### Target width of the top valence band for CuCrO2 (R-3m), varying the pressure

This search looks for the pressure that brings the width of the top valence band of CuCrO2 (R-3m) to 1.71 eV, within 0.01 eV, using PBE in the unnamed plane-wave code. Calculations are available at -2, -1, 0, 0.9, 2.1, 4.5, 9, 15, 22.5 and 30 GPa and at no other settings.

A first calculation at 4.5 GPa yields 1.79 eV. Too high, with no direction known from one run. Second run at 15 GPa: 1.99 eV.

A linear estimate from the last two runs points to about 0.30 GPa. The closest available setting, 0 GPa, gives 1.69 eV. Drawing a straight line through the last two results puts the target near 1.00 GPa. Next run at 0.9 GPa, the nearest available, gives 1.71 eV. Close enough to 1.71 eV, and the search stops here.